At which pressure does AlCuAg (Imm2) attain a mean nearest-neighbour distance of 2.580 Å, within 0.002 Å? The question was addressed by a series of PBEsol calculations in VASP. Of all conceivable settings, runs are possible only at 0, 1.5, 3 and 6 GPa.

An initial calculation at 0 GPa resulted in 2.593 Å.

As the result is too high and pressure usually brings the atoms closer together, the search was moved accordingly. With 3 GPa, 2.575 Å was obtained.

A straight line through the last two runs reaches the target at about 2.2 GPa. The nearest available setting, 1.5 GPa, gave 2.583 Å.

It was found that 2.580 Å falls between the results for 1.5 GPa and 3 GPa, which are neighbouring settings, while neither result is within the tolerance. The search was therefore ended without a match. 1.5 GPa is the closest, at 2.583 Å. A linear estimate places the target at about 2.1 GPa.